# Matching a wanted band gap within crystals that contain sulfur

The aim is to find, among 13 crystals that contain sulfur, one whose band gap comes to 0.947 eV, within 0.060 eV. I ran PBE in CP2K for one candidate at a time. I took the crystal structures as relaxed with r2SCAN and did not relax them again. Here are the candidates with their mean atomic mass, which I had before the search.

```
candidate             mean atomic mass (u)
Rh3Pb2S2 (R-3m)                      112.5
Mg2TeS (P4/mmm)                       52.1
AlGaIn2S6 (P1)                        51.9
HfSiS4 (I4_1/amd)                     55.8
Pb4Te2SeS (Pm)                       149.4
Cd6TeSe2S3 (Cm)                       88.0
CdZnS2 (Pmmm)                         60.5
Ca3Zn2CdSe3S3 (P31m)                  58.0
Cd3Pb3Se4S2 (P4mm)                   111.6
GeSb2Te2S2 (I-4m2)                    90.8
Sn4Te2SeS (Pm)                       105.1
Zr3TiS2O6 (Pm)                        40.1
CsLiS (P6_3/mmc)                      57.3
```

The choice of candidates follows earlier results for crystals that contain sulfur: there, those whose mean atomic mass is higher mostly have a band gap that is smaller. First I calculated AlGaIn2S6 and got 1.501 eV. The value lies above the target, so I went on to Cd6TeSe2S3, whose mean atomic mass is higher (88.0 u). It gave 0.493 eV. The last two results place the target at a mean atomic mass of about 71.7 u on a straight line. Nearest among the remaining crystals is CdZnS2 (60.5 u), which gave 0.000 eV. With CdZnS2 the value moved away from the target, which the rule of thumb did not predict. The mean atomic mass is not the whole story, and I continued. To bring the value up, I turned to a crystal with a lower mean atomic mass. That was Mg2TeS, at 52.1 u, which gave 0.930 eV. With this result within the tolerance, the search is over after four runs, and this is the crystal I was after.